Target: volume per atom of BaTiO3 (cubic perovskite) equal to 12.19 Å³, tolerance 0.03 Å³. Variable: biaxial strain in the (111) plane. Method: PET-MAD-S 1.6. Program: UPET 0.3.1. Runs are available only at the following settings: -3, -2, -1 and 0 %.

First run: setting 0 %, result 12.74 Å³. Because stretching a crystal usually gives it more volume, and the value obtained so far is too high, the search moves to −2 %. This run gives 12.37 Å³.

A straight line through the last two runs reaches the target at about −3.0 %. The nearest available setting is −3 %, which gives 12.18 Å³. This value lies within the tolerance around the target of 12.19 Å³, so the search stops here.